Biaxial strain in the (001) plane needed for a chosen minimum optical phonon frequency in Fe2CoPd (P4/mmm)

For Fe2CoPd (P4/mmm), we look for the biaxial strain in the (001) plane that brings the minimum optical phonon frequency to 118 cm⁻¹, to within 1 cm⁻¹, using EAM calculations in LAMMPS. Runs can be done only at -4.5, -3, -1.5 and 0 %, and at no other settings.

The search opens with a run at 0 %. The result is 128 cm⁻¹. Run one used an extreme setting, and its value was too high. That leaves settings on one side only, and −1.5 % comes next, giving 122 cm⁻¹.

Drawing a straight line through the last two results puts the target near −2.5 %. We run the nearest available setting, −3 %, and get 118 cm⁻¹. Close enough to 118 cm⁻¹, so no further runs are needed.